Which biaxial strain in the (0001) plane gives AlAgTe2 (P-3m1) a volume per atom of 25.931 Å³, to within 0.070 Å³? Runs with PBE in VASP settle the question. You can run the calculation only at -1.5, 0, +1.5 and +3 %.

Run one uses +1.5 % and returns 25.771 Å³.

The current value is too low. From physics we know that stretching a crystal usually gives it more volume, so +3 % is the sensible next choice. It yields 26.122 Å³.

None of the available settings works. The results for +1.5 % and +3 % enclose the target of 25.931 Å³, and both lie outside the tolerance. Of the two, +1.5 % comes closest with 25.771 Å³. A linear estimate places the target at about +2.2 %.